**Electronic permittivity of CuScO2 (P6_3/mmc) as a function of biaxial strain in the (0001) plane**

This section finds the biaxial strain in the (0001) plane giving CuScO2 (P6_3/mmc) an electronic permittivity of 5.86, within 0.01, using PBE calculations in Quantum ESPRESSO 7.5. The data set contains runs at -1.6, -0.8, 0, +0.8 and +1.6 % and at no other settings.

At 0 %, the first calculation yields 5.91. The value is above the target, and the direction of change is not yet known. A second run at +0.8 % gives 5.89. A straight line through the last two runs reaches the target at about +2.00 %. The nearest available setting is +1.6 %, which gives 5.86. The result matches 5.86 within the tolerance. The search ends after three runs.